Screening crystals of three elements for a given volume per atom

Which of 8 crystals of three elements has a volume per atom of 11.03 Å³, within 0.60 Å³? Candidates are calculated one at a time with PBE in VASP.

Known values of mean atomic mass for each candidate are given in the table.

| candidate | structure | mean atomic mass (u) |
|---|---|---|
| Cs2SnBr6 | Fm-3m | 96 |
| CdPbSe2 | I4/mcm | 119 |
| NbW4C5 | I4/mmm | 89 |
| GaFeGe | Fddd | 66 |
| Ti3GeO8 | C2/m | 29 |
| Ti4GeC3 | P-43m | 38 |
| Ho5Al2Fe3 | I2_13 | 105 |
| Nb3MoSi8 | P2/m | 50 |

For crystals of three elements, earlier results indicate that the volume per atom is mostly larger when the mean atomic mass is higher. This rule guided the next choice.

1. The first calculation is for GaFeGe and gives 14.52 Å³.
2. The result is too high, so a crystal with a lower mean atomic mass is chosen next: Nb3MoSi8, with 50 u. It gives 14.49 Å³.
3. Because the result is too high, Ti4GeC3 is calculated next, as its mean atomic mass of 38 u is lower. It gives 15.43 Å³.
4. Contrary to the rule of thumb, Ti4GeC3 gives a value further from the target, so mean atomic mass is not the only factor. Because the result is too high, Ti3GeO8 is calculated next, as its mean atomic mass of 29 u is lower. It gives 10.46 Å³.

Since the result agrees with 11.03 Å³, this crystal is the one that was looked for.